Searching crystals of space group P-62m for a given Young's modulus

The Young's modulus is to be 303 GPa, within 10 GPa, for one of 11 crystals of space group P-62m. Candidates are calculated singly with PBEsol, using the unnamed plane-wave code. From earlier calculations, the mean nearest-neighbour distances of the candidates are as follows.

| candidate | mean nearest-neighbour distance (Å) |
|---|---|
| BaSr5O6 | 2.5207 |
| BaI2 | 3.5022 |
| NbPdSi | 2.5014 |
| Ca3Ag3AsP2 | 2.7375 |
| Sc3Al3Ga2Ir | 2.6470 |
| Mo6As5P | 2.4917 |
| ZrTiSi | 2.6483 |
| BaF2 | 2.6388 |
| BaBr2 | 3.2649 |
| Hf2NbMo3N6 | 2.1852 |
| BaCl2 | 3.1076 |

Earlier results suggest that, for crystals of space group P-62m, a larger mean nearest-neighbour distance usually comes with a lower Young's modulus, so we choose accordingly. First, BaBr2: 34 GPa. The result is too low, so a crystal with a smaller mean nearest-neighbour distance comes next: BaSr5O6, with a mean nearest-neighbour distance of 2.5207 Å. It gives 112 GPa. Below target, so the next candidate has a smaller mean nearest-neighbour distance. This is Hf2NbMo3N6, at 2.1852 Å, giving 507 GPa. From the last two results, a straight line places the target at about 2.3585 Å in mean nearest-neighbour distance. We take Mo6As5P (2.4917 Å) and obtain 299 GPa. This is the crystal we were looking for, so the search ends here.